At which share of Pt replaced by Pd does the bulk modulus of PtSi (Pnma) come to 169 GPa, within 1 GPa? r2SCAN calculations in the unnamed plane-wave code were used to find out. Only the settings 0, 25, 50, 75 and 100 % were available for runs.

A first calculation at 25 % returned 183 GPa.

The first value was above the target. A probe at 50 % was made next and yielded 177 GPa.

A linear estimate from the last two results put the target at about 83 %. The run was made at 75 %, the closest setting, and gave 169 GPa.

This was within the tolerance, and the search ended after three runs.

All runs from the steps above were collected in the table below, earliest first.

| share replaced (%) | bulk modulus (GPa) |
|---|---|
| 25 | 183 |
| 50 | 177 |
| 75 | 169 |